## The mean nearest-neighbour distance of WMoS4 (single layer) as a function of biaxial strain in its plane

For WMoS4 (single layer), which biaxial strain in its plane brings the mean nearest-neighbour distance to 2.4181 Å, give or take 0.0010 Å? We find out by running PBE in VASP. Keep in mind that the runs are limited to -1.5, -0.75, 0, +0.75 and +1.5 %.

The first run, at 0 %, gives 2.4139 Å. We are too low at the moment. Recall that stretching a crystal usually moves its atoms apart. Following that, we try +1.5 % next, which gives 2.4238 Å. A straight line through the last two runs reaches the target at about +0.64 %. The nearest available setting is +0.75 %, and it gives 2.4187 Å. This lands close enough to 2.4181 Å, and we stop.